Using GPAW 26.7.0 with PBE, we calculate the density of 14 crystals of space group P-3m1 that contain germanium, one at a time, until one reaches 10.94 g/cm³ within 0.20 g/cm³. For all candidates, the mean atomic mass is known in advance:

| candidate | mean atomic mass (u) |
|---|---|
| Pt2Ge3 | 122 |
| Ge3Te2S | 84 |
| SiGe | 50 |
| GeSn2S3 | 68 |
| Ge2SnSe3 | 83 |
| Ni2RuGe6 | 73 |
| Ge2SnS3 | 60 |
| Ge3Se2S | 68 |
| LaAl2Ge2 | 68 |
| Mg2GeSe3 | 60 |
| Si2Ge | 43 |
| Ge2SnTe3 | 108 |
| MnFeNi2Ge2 | 62 |
| Ge3SeS2 | 60 |

We are guided by a trend from earlier results for crystals of space group P-3m1 that contain germanium: a higher mean atomic mass mostly comes with a higher density. Our first calculation, for Ge3Te2S, yields 5.71 g/cm³. The result is below the target. Next is Pt2Ge3, with a higher mean atomic mass of 122 u, giving 11.00 g/cm³. With this result the crystal meets the target of 10.94 g/cm³, and we stop after two runs.